We searched for the strain along a shortest lattice vector under uniaxial stress that brought the mean nearest-neighbour distance of ZrSnSe2S2 (single layer) to 2.606 Å, to within 0.002 Å, using PET-OMat-S calculations in UPET 0.3.1. Only a fixed set of settings was available for the simulations: -2, -1, 0, +1 and +2 %.

The search began at -1 %, which gave 2.598 Å.

The value so far was too low. Since stretching a crystal usually moves its atoms apart, the next run used 0 %, which gave 2.607 Å. This result fell within the tolerance, so no further runs were needed. In all, the search took two runs.